Using PET-OMat-S in UPET, we calculated the substitution energy of one candidate at a time, looking among 11 silicon-doped crystals that contain phosphorus for a value of 1.0 eV within 0.1 eV. Before the search, we gathered the change in volume per atom of each candidate from earlier calculations:

\begin{tabular}{lrrr}
\hline
candidate & crystal structure & defect & change in volume (\%) \\
\hline
AlInP2 & P3m1 & Si-doped, cell of 36 atoms & -0.516 \\
AlInSbP & Pmm2 & Si-doped, cell of 32 atoms & 0.428 \\
Ga3SbAsP & P3m1 & Si-doped, cell of 24 atoms & 0.018 \\
InBP2 & R3m & Si-doped, cell of 28 atoms & -2.508 \\
Al2Ga5As6P & R3m & Si-doped, cell of 42 atoms & -0.070 \\
B3PN2 & P3m1 & Si-doped, cell of 24 atoms & -0.539 \\
Ga2SbP & P3m1 & Si-doped, cell of 36 atoms & -0.034 \\
In2SbP & P3m1 & Si-doped, +0.5\% biaxial strain in the (0001) plane, cell of 36 atoms & -0.625 \\
Mg4PbAs2P2 & P4/mmm & Si-doped, cell of 36 atoms & -0.127 \\
Cs2TiPS & Pmmm & Si-doped, cell of 25 atoms & 0.983 \\
AlGa3P4 & P-4m2 & Si-doped, cell of 32 atoms & 0.759 \\
\hline
\end{tabular}

The choice was guided by earlier results for silicon-doped crystals that contain phosphorus: among them, a larger change in volume per atom mostly came with a higher substitution energy. For the first candidate, Si-doped AlInSbP, the calculation gave 1.2 eV. Being too high, the result led to the choice of Si-doped Ga2SbP, a crystal with a smaller change in volume per atom of -0.034 %, which yielded 1.2 eV. Since the last result was too high, a candidate with a smaller change in volume per atom was taken. For Si-doped Mg4PbAs2P2 (-0.127 %), 1.0 eV was obtained. This crystal met the target within the tolerance, and the search ended after three runs.